Among 8 crystals of space group Pmc2_1 that contain selenium, which one has a lattice parameter a close to 4.104 Å? We accept anything within 0.007 Å. Each run is a PET-MAD-S 1.6 calculation in UPET.

We do know the mean atomic mass of every candidate. The table lists it:

```
candidate  mean atomic mass (u)
Hg2TeSe                     152
Cd2SeS                       84
Bi2SeSI2                    130
ZnCdSe2                      84
Mg2SeS                       40
Zn2SeS                       60
MgZnSe2                      62
Hg2SeS                      128
```

We can lean on earlier results for crystals of space group Pmc2_1 that contain selenium. In those, the lattice parameter a is mostly larger where the mean atomic mass is higher. So we pick candidates with that in mind.

The search begins with ZnCdSe2. Its lattice parameter a is 4.143 Å.

Too high. We move to MgZnSe2, whose mean atomic mass is lower at 62 u. That gives 4.099 Å.

This meets 4.104 Å within the tolerance. So the search has found its crystal.